For SrMnSbF (P4/nmm), the biaxial strain in the (001) plane giving a density of 5.34 g/cm³, within 0.01 g/cm³, is located through r2SCAN calculations in VASP 6.6.1. The answer must come from runs at -0.75, 0, +0.75 and +1.5 %, since these are the only settings that can be computed.

Run 1 is at 0 %: 5.31 g/cm³.

The value is too low. Since stretching a crystal usually lowers its density, the next run uses -0.75 %, which gives 5.34 g/cm³.

At -0.75 %, with 5.34 g/cm³, the target of 5.34 g/cm³ is met. The search took two runs.